**Finding the biaxial strain in the (0001) plane at which AlInO3 (R3c) has the desired band gap**

Calculations with HSE06@PBE, run in GPAW 26.7.0, are used to find the biaxial strain in the (0001) plane that gives AlInO3 (R3c) a band gap of 3.68 eV within 0.02 eV. Structural relaxation had been carried out earlier with PBE, not with the method of these calculations. The available settings are limited to -2, -1, 0, +1 and +2 %, and no runs can be made at other values.

Starting at 0 %, the result is 3.80 eV. This is too high. One run does not show which direction to take, so a second run is made at −1 %. It gives 3.90 eV.

By a linear estimate from the last two runs, the target lies near +1.2 %. The closest available setting, +1 %, gives 3.69 eV. Since this is within the tolerance, the search is closed, having taken three runs in total.